The target is an electron affinity of 5.027 eV for PbBi2Se4 (single layer), to within 0.010 eV. Runs with HSE06@PBE in GPAW 26.7.0 at different values of the strain along the line at right angles to a shortest lattice vector under uniaxial stress are used to locate it. Before these calculations, all structures were relaxed with r2SCAN. Only the settings 0, +1, +2 and +3 % were available for the runs.

At 0 %, the starting point, the result is 4.898 eV. Since the value from the first run is too low and that run already used the end of the range, every remaining candidate lies on one side. The next candidate, +2 %, gives 5.005 eV.

The last step went the right way but not far enough, so the next run is at +3 %, further on. It gives 5.066 eV. The target of 5.027 eV lies between the results for +2 % and +3 %. These are neighbouring settings, and neither is within the tolerance, so the search stops without a match. Of the two, +2 % is closer, at 5.005 eV. Drawing a straight line between the results, the target would be reached at about +2.4 %.